Here we have 12 crystals of four elements, and we want the one whose volume per atom is 30.19 Å³, give or take 0.70 Å³. The volume per atom of each candidate gets calculated with PBE in VASP, one after the other. What we have to start with is the mean atomic mass of each one:

```
candidate	structure	mean atomic mass (u)
Hf2SiGeS2	P-4m2	87.0
HgSn2Te2Se	P-3m1	128.7
HfGeSn2As4	Cm	98.5
AlBiTeO2	I4mm	79.1
Sr2AlCdBi4	I-4m2	143.8
Ga3InAsP3	P3m1	61.5
SrNiSi2O6	C2/c	29.8
Tb3Tl2Ni2P4	P-3m1	102.4
CaPt6PbO8	Pm-3	96.6
Ba2TiPbO6	P4mm	62.6
CaLuAl4Ge4	P2/m	61.3
Mg3Al9FeAs5	P-62m	41.5
```

Here is what guides the choice: among crystals of four elements, a higher mean atomic mass mostly goes with a larger volume per atom, going by earlier results.

First up is Ba2TiPbO6, at 15.03 Å³.

The result lies below the target. The next candidate therefore has a higher mean atomic mass, namely HgSn2Te2Se at 128.7 u, and gives 29.77 Å³.

So the search is over, since this crystal is the one being looked for.